# Screening of crystals that contain tin for a target band gap

The question addressed was which of 11 crystals that contain tin attains a band gap of 3.811 eV, within 0.100 eV. The band gap was calculated successively for single candidates, using HSEsol with VASP 6.6.1. The crystal structures had been relaxed beforehand with PBE.

For all candidates, the mean atomic mass was known beforehand. The values are given below.

```
candidate     structure  mean atomic mass (u)
Ti2SiSnO8         I-4m2                  30.9
Sn3As4            Fd-3m                  93.7
HfSn3O8           I-42m                  55.2
Si3SnC4             R3m                  31.4
Zr2TiSnO8         I-4m2                  39.8
SiSn              P-6m2                  73.4
GeSnBi2O7          Imma                  65.6
SrTiSnPbO6     P4_2/mmc                  55.7
Mg4HfSi2SnN8         P1                  35.2
Ag2SnPbI6          P4/m                 130.3
SnO2           P4_2/nmc                  50.2
```

In earlier results for crystals that contain tin, candidates with a higher mean atomic mass mostly showed a smaller band gap. The search is directed accordingly.

GeSnBi2O7 was calculated first, yielding a band gap of 3.614 eV.

A result below the target was obtained, so SrTiSnPbO6 was selected, having a lower mean atomic mass of 55.7 u. The calculation gave 3.839 eV.

This crystal is therefore the one that was sought, and the search is ended.